The aim is to find the biaxial strain in the (0001) plane at which the density of SnPbTeS (R3m) equals 7.220 g/cm³ to within 0.010 g/cm³. I use PBEsol calculations carried out with VASP 6.6.1. Only the settings -1.2, 0, +1.2 and +2.4 % could be computed, so the answer has to be chosen from among them.

I begin at 0 %, where I find 7.148 g/cm³. At this point my result was too low. It is known that stretching a crystal usually lowers its density, so the next setting I chose was -1.2 %, and it yielded 7.225 g/cm³. This is close enough to 7.220 g/cm³ to meet the tolerance, and I stopped there.